Identification of a crystal with the required ionisation energy among films with (11-20) faces

The search covers 9 films with (11-20) faces, with a target ionisation energy of 5.97 eV and a tolerance of 0.06 eV. Calculations are made with PBE+D3 in SIESTA, one candidate at a time. Values of mean nearest-neighbour distance already calculated for the candidates are collected in the following table.

```
candidate,crystal structure,film,mean nearest-neighbour distance (Å)
CdHgSeS(11-20),R3m,8.5 Å,2.5524
MgZnTe2(11-20),P3m1,4.4 Å,2.6653
MgZn3CdSe5(11-20),R3m,4.1 Å,2.4609
ZnCdTeSe(11-20),R3m,4.3 Å,2.5456
NaBiS2(11-20),R-3m,6.0 Å,2.8105
BaAg2S2(11-20),P-3m1,8.8 Å,2.6635
MgZnSe2(11-20),R3m,4.1 Å,2.4568
Cd2PI(11-20),R3m,6.5 Å,2.5845
ZnTe(11-20),wurtzite,8.7 Å,2.6340
```

The choice is guided by a trend seen in earlier results for films with (11-20) faces: as the mean nearest-neighbour distance rises, the ionisation energy mostly falls.

MgZnTe2(11-20) is calculated first, giving 5.76 eV. Too low. A smaller mean nearest-neighbour distance is chosen next, that of ZnTe(11-20) (2.6340 Å), which yields 5.32 eV. The value for ZnTe(11-20) departs from the target despite the rule of thumb, indicating that the mean nearest-neighbour distance is not decisive by itself. The search proceeds. Since the value is too low, ZnCdTeSe(11-20) is calculated next for its smaller mean nearest-neighbour distance of 2.5456 Å. The result is 5.59 eV. This is too low, so a crystal with a smaller mean nearest-neighbour distance is taken next: MgZn3CdSe5(11-20), with 2.4609 Å. It gives 5.94 eV. The search among the crystals ends here, since this one fulfils the condition.